Task: among 9 crystals of space group Pnnm, find one with a Debye temperature of 142 K ± 10 K. Candidates are calculated one by one with MACE-MPA-0 in MACE. The volume per atom of each candidate, taken from earlier calculations, is listed below.

| candidate | volume per atom (Å³) |
|---|---|
| Mg3B2Se6 | 22.03 |
| MgGe2B2 | 14.83 |
| InTe | 33.90 |
| Mg3B2S6 | 18.37 |
| LaAuO2 | 17.44 |
| MgSi2B2 | 13.34 |
| MgNb2S4 | 18.04 |
| LaAuSe2 | 28.85 |
| LaAuS2 | 25.82 |

Previous results show that, for crystals of space group Pnnm, the volumes per atom and Debye temperatures mostly move in opposite directions: a larger volume per atom goes with a lower Debye temperature. The choice was made accordingly. The first candidate is LaAuS2. Its Debye temperature comes out as 172 K. To bring the value down, LaAuSe2 is calculated (volume per atom 28.85 Å³, larger): 149 K. The crystal sought is therefore this one. No further candidates were examined.